## Finding a match for a given electron affinity in single layers

This memo tracks a search over 12 single layers. Target electron affinity: 4.01 eV, within 0.09 eV. Runs use r2SCAN+rVV10 in VASP 6.6.1, one crystal at a time. All geometries come from a prior relaxation with r2SCAN. From earlier calculations, the band gap of every candidate is known. It is listed below.

```
candidate  band gap (eV)
HfSn2Se6           0.656
GeAsSe             2.224
CdMoSeO6           3.745
SnAsSe             2.037
ZrTiSn2S8          0.479
CdMoTeO6           3.580
PbAsSe             0.966
HfS2               1.689
WMo2Se6            1.544
HfPt2SnS8          1.271
FeCl3              1.234
Nb2WSe6            0.205
```

Earlier results on single layers are used here. In that group, the electron affinity is mostly smaller where the band gap is larger.

We start with PbAsSe. Result: 5.03 eV.

Too high, so we look for a larger band gap. GeAsSe has 2.224 eV. It gives 3.72 eV.

Linear estimate from the last two results: band gap near 1.946 eV. Closest remaining candidate: SnAsSe, at 2.037 eV. Result: 4.05 eV.

This is the crystal in question, and the search is done.